Question: at which share of Se replaced by S does the mean nearest-neighbour distance of InCuSe2 (I-42d) reach 2.50 Å, within 0.01 Å? Calculations with PET-OMat-S in UPET 0.3.1 are used to answer it. Only the following settings can be checked: 0, 25, 50, 75 and 100 %.

First, at 75 %: 2.39 Å.

The result falls short of the target, and a single run cannot tell which way to move. At 100 %, the second run gives 2.37 Å.

The last step went the wrong way, so 50 %, on the other side, is next. It gives 2.40 Å.

Right direction, but short of the target. Going on to 25 % gives 2.42 Å.

Continuing in the same direction to 0 % yields 2.50 Å.

The result meets the target (2.50 Å) within tolerance. Search complete.